How the share of P replaced by N can be chosen to give Al4AsP3 (Amm2) a set density

For Al4AsP3 (Amm2), we look for the share of P replaced by N that brings the density to 2.883 g/cm³, allowing a deviation of 0.040 g/cm³, and we do so by running PBE calculations in GPAW 26.7.0. In answering this, we are restricted to the settings at which a run can be made, namely 0, 33.3, 66.7 and 100 %.

Starting at 100 %, we obtain 3.497 g/cm³. The first run was made at one end of the range of settings, and its value came out too high. Only settings on one side of it are left to try, so we turn next to 66.7 %, which gives 3.225 g/cm³.

The straight line through the two most recent runs crosses the target at about 25 %. Taking the closest available setting, 33.3 %, we find 2.904 g/cm³. This meets the target of 2.883 g/cm³ within the tolerance, which brings the search to an end.